Finding the strain along [010] under uniaxial stress that gives TaNbP2 (Pmm2) a chosen volume per atom

For TaNbP2 (Pmm2), the strain along [010] under uniaxial stress is to be found at which the volume per atom comes to 16.030 Å³ ± 0.005 Å³. Each setting is calculated with PBE in VASP. Calculations are available only at the following settings: -0.8, 0, +0.8 and +1.6 %.

We begin at 0 %, which yields 15.967 Å³.
The present result is too low, and stretching a crystal usually gives it more volume. This points to +0.8 % as the next setting. There the value comes out at 15.999 Å³.
A straight line through the last two runs reaches the target at about +1.58 %. The nearest available setting is +1.6 %, which gives 16.029 Å³.
This value satisfies the tolerance, so the protocol stops at this point.